This search goes through 11 crystals that contain zirconium to find a transverse speed of sound of 3.820 km/s, within 0.080 km/s. We calculate the transverse speed of sound with HSE06 in the unnamed plane-wave code for one crystal at a time. We know the volume per atom of each candidate from earlier calculations, and the table shows these values.

```
candidate    structure  volume per atom (Å³)
Zr3TiNi4Ge4      P-43m                 16.16
ZrCuN2            P3m1                 11.95
ZrTaC2           P-3m1                 11.88
Sr2ZrPdO6        Fm-3m                 12.86
ZrCdN2            P3m1                 13.77
ZrTiAg          P4/nmm                 19.15
Zr2N2O          I4/mmm                 17.61
Zr3Al3Cu2Rh      P-62m                 16.84
ZrTaC2            R-3m                 11.85
Zr3Al3NiCu2      P-62m                 16.32
Ba2ZrPdO6        Fm-3m                 13.54
```

To choose among the candidates, the search uses what earlier results show for crystals that contain zirconium, namely that a larger volume per atom mostly comes with a lower transverse speed of sound. Starting with ZrTiAg, we find a transverse speed of sound of 2.588 km/s. The result lies below the target. We therefore turn to ZrCdN2, whose volume per atom of 13.77 Å³ is smaller, and obtain 3.065 km/s. A smaller volume per atom should raise the value, so we try ZrTaC2 (R-3m) (11.85 Å³) and find 4.588 km/s. A linear estimate gives a volume per atom of about 12.82 Å³. Sr2ZrPdO6 comes nearest among the remaining candidates, with 12.86 Å³, and its result is 4.062 km/s. Joining the last two results by a straight line, we expect the target at a volume per atom of about 13.32 Å³. Ba2ZrPdO6, at 13.54 Å³, lies nearest and gives 3.838 km/s. That matches the target of 3.820 km/s, and the search stops after five runs.